This entry records a search among 8 films that contain gallium for an ionisation energy of 5.2 eV, within 0.1 eV. I run HSE06 in VASP for one candidate at a time. The crystal structures were relaxed beforehand with PBE, not with the method used here.

The band gap of each candidate is known from earlier calculations:

```
candidate           crystal structure                   film  band gap (eV)
AlGa2SbP2(11-20)                 P3m1                  6.1 Å            0.9
Al2GaSb3(11-20)                  P3m1                  8.8 Å            1.4
AlGaInAs3(11-20)                 P3m1                  8.3 Å            1.8
GaN(001)                    rock salt                  6.4 Å            0.6
Al2Ga2SbAs3(11-20)                R3m                 10.4 Å            1.3
GaSb(110)                 zinc blende                 11.0 Å            1.1
Li2Ga2Se3S(11-20)                   –  8 Å, S at the surface            2.4
CsGaS2(001)                      C2/c                 11.1 Å            3.7
```

Earlier results for films that contain gallium show that those with a larger band gap mostly have a higher ionisation energy. I use this to guide the choice.

For CsGaS2(001), the first candidate, I get 5.9 eV. The result is too high. Next is Li2Ga2Se3S(11-20), whose band gap is smaller at 2.4 eV, and it gives 6.4 eV. Against the rule of thumb, Li2Ga2Se3S(11-20) takes the value further from the target. So the band gap is not the only factor, and the search continues. To bring the value down I go to a smaller band gap: GaN(001) at 0.6 eV gives 5.2 eV. That matches the target of 5.2 eV, so the search ends here after three runs.